Screening crystals that contain tellurium for a specified volume per atom

Among 9 crystals that contain tellurium, a volume per atom of 41.333 Å³, within 0.800 Å³, is sought. Each candidate is calculated in turn with MACE-MPA-0 in MACE.

Known mean atomic mass of the candidates:

| candidate | structure | mean atomic mass (u) |
|---|---|---|
| BaSrTe2 | R-3m | 120 |
| Pb2TeSe | P3m1 | 155 |
| Sr4Te3Se | Pm-3m | 102 |
| Mg2ZnCdTe4 | Pm | 92 |
| Ni3TeO6 | R3 | 40 |
| Nb5Te4 | I4/m | 108 |
| Sr2Hg2TeC | P-6 | 119 |
| Ba2GeTeSe2S | Pm | 95 |
| Be4TeSe7 | F-43m | 60 |

For crystals that contain tellurium, earlier results link a higher mean atomic mass to a larger volume per atom in most cases. The choice follows this rule.

1. Ni3TeO6 is calculated first and gives 10.739 Å³.
2. The value lies below the target, so BaSrTe2 is chosen for its higher mean atomic mass, 120 u. It yields 40.973 Å³.

This meets the target within the tolerance, so the search ends here with this crystal.